Which isotropic strain brings the volume per atom of YN (rock salt) to 13.77 Å³, give or take 0.06 Å³? The answer comes from r2SCAN calculations in the unnamed code. Results are available for -3, -2.5, -2, -1.5, -1, -0.5 and 0 %, and nowhere in between.

A first calculation at 0 % yields 14.67 Å³. It is known that a stretched lattice has more volume per atom. With the current value too high, the next setting is -1 %, and it gives 14.23 Å³.

A linear estimate from the previous two runs gives about -2.05 %. Next comes -2 %, the nearest available setting, with 13.80 Å³. That result is close enough to 13.77 Å³, and the search stops after three runs.